## On the share of Ge replaced by Si needed for a given mean nearest-neighbour distance in ZnGeCl6 (single layer)

The question here is the share of Ge replaced by Si at which ZnGeCl6 (single layer) attains a mean nearest-neighbour distance of 2.31 Å, within 0.01 Å, and it is answered by calculations with MACE-MPA-0 in MACE. Runs could be performed at 0, 33.3, 66.7 and 100 % and at no other settings.

At 0 %, the first run yields 2.37 Å.

With the first run placed at the extreme end of the range and its result too high, the search could only move in one direction. 66.7 % was therefore tried next, giving 2.31 Å.

The result falls within the tolerance, which concluded the search.